This search runs through 11 crystals that contain ruthenium, one calculation at a time, until one has a volume per atom of 15.92 Å³, within 0.10 Å³. All calculations use PBE in GPAW.

The mean atomic mass of every candidate is already known and is listed in the table below.

```
candidate    structure  mean atomic mass (u)
Al2CoRu        Heusler                    53
TaAlCoRu          P4mm                    92
Co3RuSi8          C2/m                    42
TiNbRu2         P4/mmm                    86
RuWN2             P3m1                    78
Co2Cu4PtRu        P4mm                    84
MnGaPtRu         F-43m                   105
Ru11Mo             R32                   101
TaRu         CsCl type                   141
LiZn2Ru        Heusler                    60
PtRu3       Cu3Au type                   125
```

Among crystals that contain ruthenium, a higher mean atomic mass has mostly gone together with a larger volume per atom in earlier results, and the search makes use of this.

Starting with TiNbRu2, we find a volume per atom of 15.23 Å³.

Since the value falls short, the search moves to Ru11Mo, whose mean atomic mass of 101 u is higher. It gives 13.88 Å³.

Against expectation, the result for Ru11Mo is further from the target than before. The mean atomic mass is only part of the story, and the search proceeds. To bring the value up toward the target, we take TaRu, with a higher mean atomic mass of 141 u. Its result is 15.99 Å³.

That result lies within the tolerance, which makes this crystal the one being sought. The search ends after three runs.